Substitution energy of point defects in crystals that contain germanium: screening for a target value

Which of 14 point defects in crystals that contain germanium has a substitution energy of −0.311 eV, within 0.050 eV? The substitution energy is calculated with SevenNet-0 in SevenNet 0.13.0, one candidate at a time.

Values of change in volume per atom for the candidates are known from earlier calculations and are given in the following table.

```
candidate   crystal structure                      defect  change in volume (%)
VW2Si3Ge3                  Cm  Al-doped, cell of 27 atoms                  0.57
SiGe4C                   P3m1  Al-doped, cell of 24 atoms                  0.45
CoGe                    P2_13  Fe-doped, cell of 32 atoms                 −0.12
Si3Ge2SnC2               P3m1  In-doped, cell of 32 atoms                  2.45
Si3Ge3N8                   R3  Ga-doped, cell of 28 atoms                  2.37
Hf3GeO8                 P-43m  Zr-doped, cell of 24 atoms                  0.62
Ge7C                     P3m1  Si-doped, cell of 32 atoms                 −0.51
Si2Ge3Sn                 P3m1  Ga-doped, cell of 24 atoms                 −2.19
CoNiRuGe6                P3m1  As-doped, cell of 36 atoms                 −0.93
PdPt3Si3Ge                 Pm  As-doped, cell of 32 atoms                  0.75
Sr2Ca2SiGe             Pmn2_1  Sc-doped, cell of 24 atoms                 −1.97
Hf8Al3Ge                 P422  Ga-doped, cell of 24 atoms                 −0.38
SiGe2Sn                 P-4m2   P-doped, cell of 32 atoms                 −0.58
Ni8Si3Ge                   Pm  Zn-doped, cell of 24 atoms                  1.68
```

Previous results show that, for point defects in crystals that contain germanium, the changes in volume per atom and substitution energies mostly rise together: a larger change in volume per atom goes with a higher substitution energy. The choice was made accordingly. The first candidate is Si-doped Ge7C. Its substitution energy comes out as −0.445 eV. This is too low, so a crystal with a larger change in volume per atom is taken next: Ga-doped Hf8Al3Ge, with −0.38 %. It gives −0.286 eV. This crystal is the one sought, and the search ends here.